Searching crystals that contain oxygen for a given band gap

Goal: find, among 13 crystals that contain oxygen, a crystal with a band gap of 5.0 eV, within 0.2 eV. We run RPBE in Quantum ESPRESSO 7.5 on one candidate at a time.

Earlier calculations give us the formation energy for each candidate, listed here:

| candidate | formation energy (eV/atom) |
|---|---|
| MgZnAl4O8 (F-43m) | -2.616 |
| ZnO (rock salt) | -1.163 |
| YScAl2O6 (R32) | -3.022 |
| MgAl2O4 (spinel) | -2.791 |
| Al2SeO2 (I4/mmm) | -1.627 |
| YAlO3 (R-3c) | -3.094 |
| ScAlO3 (R-3c) | -2.976 |
| ZnO (wurtzite) | -1.338 |
| Ga2CdO4 (spinel) | -1.485 |
| SrTi2PbO6 (Fm-3m) | -2.552 |
| ZnO (P4_2/mnm) | -1.323 |
| CdAl2O4 (spinel) | -2.251 |
| Sc2CdO4 (spinel) | -2.703 |

In crystals that contain oxygen, the trend from earlier results is that the band gap is mostly smaller where the formation energy is higher. We'll let that guide the choice. Our first calculation is for Al2SeO2, and it gives 0.0 eV. Too low. Next is YAlO3, whose formation energy is lower at -3.094 eV/atom, and it gives 5.1 eV. This crystal fits, and the search ends after two runs.